## Screening crystals of space group P4/mmm by their Debye temperature

Which of these 9 crystals of space group P4/mmm has a Debye temperature of 408.1 K, within 3.0 K? The Debye temperature is calculated for one candidate at a time with SevenNet-0+D3(BJ) in SevenNet 0.13.0.

The mean atomic mass of every candidate is already known and listed below.

```
candidate   mean atomic mass (u)
Sr2TaInO6                  56.70
NaSn2BiO6                  56.54
LiTi2BiO6                  40.76
Ba3Zr2HfO9                 61.13
SrCaHf2O6                  58.07
NaHf2BiO6                  68.49
Ba2TiPbO6                  62.57
ZrAl2PbO6                  44.84
Ba2TaAlO6                  57.86
```

The choice is guided by earlier results for crystals of space group P4/mmm. There, crystals with a higher mean atomic mass mostly had a lower Debye temperature. The first candidate is LiTi2BiO6. Its Debye temperature comes out at 511.6 K. Since the result is too high, we turn to Ba2TaAlO6, which has a higher mean atomic mass (57.86 u). It gives 519.1 K. With Ba2TaAlO6 the result moved further from the target, so the mean atomic mass is only a rough guide. We continue. Since the result is too high, we turn to NaHf2BiO6, which has a higher mean atomic mass (68.49 u). It gives 407.7 K. This crystal meets the target, and we stop.